Target: a volume per atom of 8.25 Å³ for GaBN2 (P-4m2), with a tolerance of 0.01 Å³. We vary the strain along [110] under uniaxial stress and calculate each case with PET-MAD-S 1.6+D3(BJ) in UPET. The settings we can actually compute are -1, 0, +1 and +2 %, and no others.

The first calculation is at +2 %, and it gives 8.37 Å³. The value so far is too high. Since stretching a crystal usually gives it more volume, the next setting to try is 0 %, and it gives 8.29 Å³. The linear estimate from the last two runs is about -1.0 %. The nearest setting we can use is -1 %: 8.26 Å³. That meets the target: -1 %, with 8.26 Å³, after three runs.